To locate the pressure that brings the lattice parameter b of Ga3InO6 (Cm) to 3.079 Å (tolerance 0.006 Å), we carried out a series of MACE-MPA-0 calculations with MACE. Calculations are available only at the following settings: 0, 3, 4.5 and 6 GPa.

An initial calculation at 0 GPa yields 3.226 Å. Because pressure usually shortens the lattice parameters, a value that is too high indicates on which side the target lies. The next run was therefore made at 4.5 GPa and yielded 3.095 Å. The direction was correct but the step too small, and a further run at 6 GPa yields 3.079 Å. The result is within the tolerance, so no further runs were required.